The task is to find, among 12 crystals of space group P-43m that contain selenium, a crystal whose elastic constant C11 is 85.6 GPa to within 2.0 GPa. Each candidate is calculated separately using UPET with PET-OMAD-S. Here are the known values of the formation energy for the candidates, taken from earlier calculations.

| candidate | formation energy (eV/atom) |
|---|---|
| Cu3AsSe4 | -0.1229 |
| Zn4TeSe3 | -0.5886 |
| Cs4TiSe4 | -1.2145 |
| Mg3ZnSe4 | -1.0672 |
| Hg4TeSe3 | -0.1772 |
| K4TiSe4 | -1.1714 |
| Cu3PSe4 | -0.1273 |
| Rb4TiSe4 | -1.1639 |
| NbAu3Se4 | -0.2918 |
| Mg4TeSe3 | -1.1037 |
| Zn4Te3Se | -0.4557 |
| Cd4TeSe3 | -0.5082 |

Earlier results for crystals of space group P-43m that contain selenium indicate that the elastic constant C11 tends to be higher when the formation energy is higher, so I chose candidates with this in mind. First I calculated Rb4TiSe4, and the elastic constant C11 is 30.5 GPa. The value is below the target. I therefore chose Cu3AsSe4, with its higher formation energy of -0.1229 eV/atom, and got 86.3 GPa. With this result, I have found the crystal I was looking for, after two runs.